Of 13 crystals of space group C2/m, which reaches a mean nearest-neighbour distance of 2.6433 Å, within 0.0400 Å? Calculations with LDA in GPAW answer this, one candidate at a time.

Each candidate is listed with its known mean atomic mass:

| candidate | mean atomic mass (u) |
|---|---|
| WAs2 | 111.2 |
| Hf2SiGeO8 | 48.8 |
| ZrHf3Se8 | 104.9 |
| CaC2 | 21.4 |
| TiMo | 71.9 |
| CaHfH6 | 28.1 |
| MnCoNi2 | 57.8 |
| ZrTiN2 | 41.8 |
| Sc3AlIn2N6 | 39.6 |
| ScGa2In3N6 | 51.1 |
| CaMg2C3N6 | 17.4 |
| Ba4ZrSnO8 | 63.4 |
| Mg3Bi2 | 98.2 |

For crystals of space group C2/m, earlier results link a higher mean atomic mass to a larger mean nearest-neighbour distance in most cases. The choice follows this rule.

The first candidate is Mg3Bi2, with a mean nearest-neighbour distance of 2.9155 Å. Too high. Next is a crystal with a lower mean atomic mass: TiMo, at 71.9 u. It gives 2.6339 Å. The result is within the tolerance. This crystal is the one sought, found after two runs.